We looked for a crystal with a maximum atomic spin moment of 7.1 μB, give or take 0.2 μB, among 11 crystals of three elements. Candidates were calculated one by one with PBE+U in VASP.

Earlier calculations give the volume per atom of each candidate, listed below.

| candidate | volume per atom (Å³) |
|---|---|
| Sr4VO6 (R-3c) | 15.08 |
| Cr3PbO7 (P2_1/m) | 11.94 |
| GdMgAl2 (Pnma) | 22.01 |
| K2Mn8O17 (C2/m) | 12.85 |
| V2OsO6 (P4_2/mnm) | 10.69 |
| SrFe5O8 (P4/m) | 14.82 |
| EuPt5Bi (R-3) | 19.76 |
| Li2Eu3Ni6 (Im-3m) | 16.68 |
| Gd5Zn4Ir2 (Pbam) | 22.72 |
| LuVO4 (I4_1/amd) | 13.05 |
| V2ReO6 (P4_2/mnm) | 11.06 |

Among crystals of three elements, a larger volume per atom has mostly gone with a larger maximum atomic spin moment in earlier results, and the search uses that as a guide. A first calculation for Sr4VO6 gives a maximum atomic spin moment of 1.0 μB. The result is below the target, so the next candidate should have a larger volume per atom. Gd5Zn4Ir2, with 22.72 Å³, comes out at 7.0 μB. That fits, so the search stops with this crystal.